The density of states near the Fermi level of crystals of space group P2_1/m and the choice of a crystal

Which of 8 crystals of space group P2_1/m reaches a density of states near the Fermi level of 0.217 states/eV per atom, within 0.008 states/eV per atom, is settled by calculation. With SCAN in VASP, the candidates are treated one at a time. Before these calculations were made, the structures were relaxed with PBEsol, a different method. Before any calculation, we have the mean atomic mass of each candidate, as listed below.

```
candidate  mean atomic mass (u)
HfTiSi2                      71
Ni2SiGe                      55
CoPtB2                       69
Pd2SiGe                      78
FeCoB2                       34
Co2SiGe                      55
PdIrSi2                      89
Pt2SiGe                     123
```

The choice is guided by what earlier results show for crystals of space group P2_1/m: a higher mean atomic mass usually comes with a lower density of states near the Fermi level. We begin with Ni2SiGe and obtain 0.248 states/eV per atom. To bring the value down, we move to a higher mean atomic mass and take CoPtB2, at 69 u. The calculation gives 0.494 states/eV per atom. Contrary to the rule of thumb, CoPtB2 lies further from the target. Evidently the mean atomic mass is not the whole story, and we continue. Since the value is too high, the next candidate is Pt2SiGe, with a higher mean atomic mass of 123 u. Its result is 0.222 states/eV per atom. The result meets the target of 0.217 states/eV per atom within the tolerance, and this crystal is the one sought.